Picking a crystal from crystals that contain molybdenum by its formation energy

In this example we had 10 crystals that contain molybdenum and wanted to find one with a formation energy of -2.751 eV/atom, within 0.040 eV/atom. We calculated the formation energy with PBE in VASP 6.6.1, one candidate at a time. The table below lists the mean atomic mass of each candidate, which was already known before the search.

| candidate | mean atomic mass (u) |
|---|---|
| WMoN (R3m) | 97.93 |
| MoTeSe (Pmn2_1) | 100.84 |
| TiMoB2 (I4_1md) | 41.36 |
| Nb2NiWMo4 (P4/mmm) | 101.52 |
| Fe2MoB4 (Immm) | 35.84 |
| TiMoN (Pmn2_1) | 52.61 |
| Ca2TiMoO6 (P4/mmm) | 32.00 |
| TaNb2WMo (Amm2) | 129.31 |
| V3Al2Mo3 (Pmm2) | 61.83 |
| Co2Mo (cubic Laves) | 71.27 |

From earlier results we knew that, for crystals that contain molybdenum, the formation energy mostly rose with the mean atomic mass. So when we needed a higher formation energy, we looked at candidates with a higher mean atomic mass.

We began with WMoN and obtained a formation energy of -0.178 eV/atom. Too high. We moved to a crystal with a lower mean atomic mass and chose Ca2TiMoO6, at 32.00 u. Its result was -2.732 eV/atom. Its result fell within the tolerance of the target, and we ended the search after two runs.